Using PBE+D3 as run in Quantum ESPRESSO, calculations are performed for NaZnP (P4/nmm) at several values of the strain along [001] under uniaxial stress until its mean nearest-neighbour distance lies within 0.0040 Å of 2.6579 Å. The calculations are possible at the settings -3, -1.5, 0, +1.5 and +3 % and at no others.

The initial run is made at 0 % and gives 2.6171 Å.

Stretching a crystal usually moves its atoms apart, as is known from physics. With the current value too low, this fixes the side on which the next setting lies, and +1.5 % was therefore run. Its result was 2.6368 Å.

A straight line through the last two results reaches the target at about +3.1 %. The nearest available setting is +3 %, which gives 2.6585 Å.

This is close enough to the target to end the search, which took three runs in total.